Setting the ionisation energy of La2SO6 (C2/c): a search over thickness of a film with (001) faces

La2SO6 (C2/c): the thickness of a film with (001) faces is sought at which the ionisation energy equals 5.33 eV within 0.02 eV. Runs use PBEsol in VASP. The available settings are limited to 4, 7.9, 11.9 and 15.9 Å.

The first run, at 7.9 Å, gives 4.96 eV.
This is below the target. To find which way to go, a second run follows at 15.9 Å. It gives 4.90 eV.
Wrong direction. The next run, at 4 Å, gives 5.33 eV.
The result lies within tolerance. Total: three runs.